Find which of 14 crystals of space group C2 has a formation energy within 0.1000 eV/atom of -2.2571 eV/atom. Each candidate is calculated in turn, using PBEsol in VASP.

Known values of mean atomic mass for the candidates:

| candidate | mean atomic mass (u) |
|---|---|
| Hg6TeSe3S2 | 136.0 |
| Ga2In3As5 | 85.9 |
| KInP2O7 | 29.8 |
| B3SbO6 | 25.0 |
| Cd4P6ICl | 66.5 |
| Ta2Nb2AsP3 | 89.4 |
| Cd2Ge2Sb3P | 95.8 |
| TiGe2O6 | 32.1 |
| Al2Ga2SbAs3 | 67.5 |
| HfTiO4 | 48.4 |
| LuScGe2O7 | 43.4 |
| AlIn4As3P2 | 77.3 |
| Zn2CuO3 | 40.4 |
| Zn4Ge2SnPbAs8 | 83.3 |

We are guided by earlier results for crystals of space group C2: where the mean atomic mass is higher, the formation energy is mostly higher as well.

The calculation for Zn2CuO3, taken first, gives -1.0977 eV/atom.

Above target, so the next candidate has a lower mean atomic mass. This is B3SbO6, at 25.0 u, giving -2.2318 eV/atom.

The result agrees with the target of -2.2571 eV/atom within the tolerance, so this is the crystal sought.